## Finding a wanted mean nearest-neighbour distance among crystals that contain oxygen

Calculations with r2SCAN+D3(BJ)-ATM in the unnamed plane-wave code are run on 11 crystals that contain oxygen, one after the other, until one has a mean nearest-neighbour distance of 2.163 Å within 0.020 Å.

We already have the mean atomic mass for every candidate, as follows.

| candidate | structure | mean atomic mass (u) |
|---|---|---|
| Ta2O5 | Cmmm | 63 |
| Sr2LaNbO6 | Fm-3m | 50 |
| KTaO3 | cubic perovskite | 54 |
| LaTiO3 | Pnma | 47 |
| SrTiO3 | I4/mcm | 37 |
| Ti2N2O | I4/mmm | 28 |
| KClO3 | R3m | 25 |
| AlCuO2 | P3m1 | 31 |
| GeO2 | Pbcn | 35 |
| Ge2CO6 | C222 | 28 |
| LaTaO4 | P2/c | 64 |

For crystals that contain oxygen, a higher mean atomic mass mostly goes with a larger mean nearest-neighbour distance. The choice of candidate follows this. A first calculation on KClO3 gives 1.768 Å. This is too low. A crystal with a higher mean atomic mass is next: KTaO3, with 54 u. It gives 2.157 Å. This meets the target of 2.163 Å. The search ends here.